Which of 10 crystals of four elements has a minimum direct gap of 4.859 eV, to within 0.200 eV? To find out, the minimum direct gap is calculated for one candidate at a time with PBE in Quantum ESPRESSO. Before any of these values were calculated, the structures were relaxed using PBEsol.

For every candidate, the mean atomic mass is known in advance:

| candidate | structure | mean atomic mass (u) |
|---|---|---|
| Sc2AlGaO6 | R3 | 28.3 |
| LaYGa2O6 | P4/mmm | 46.3 |
| MgCd3Se2S2 | Cm | 72.9 |
| SiGeSn2O8 | P2/m | 38.8 |
| RbSr2AsI2 | P-6m2 | 98.2 |
| NaLaHf2O6 | I-42m | 61.5 |
| Zn3GaInO6 | R3m | 43.3 |
| Ga5SbAs2P2 | I-4m2 | 68.2 |
| Zr2HfTiO8 | P-4m2 | 44.7 |
| GaAsP2Se6 | P2_1 | 68.0 |

Previous results for crystals of four elements suggest a useful rule: where the mean atomic mass is higher, the minimum direct gap is mostly smaller. The search makes use of this.

1. First up is RbSr2AsI2: its minimum direct gap comes out at 0.905 eV.
2. To bring the value up, the next choice has a lower mean atomic mass: LaYGa2O6, at 46.3 u, giving 3.563 eV.
3. The last result is too low. Going to a lower mean atomic mass means Sc2AlGaO6, with 28.3 u, and its result is 4.869 eV.

With that result, the search has found its crystal, after three runs.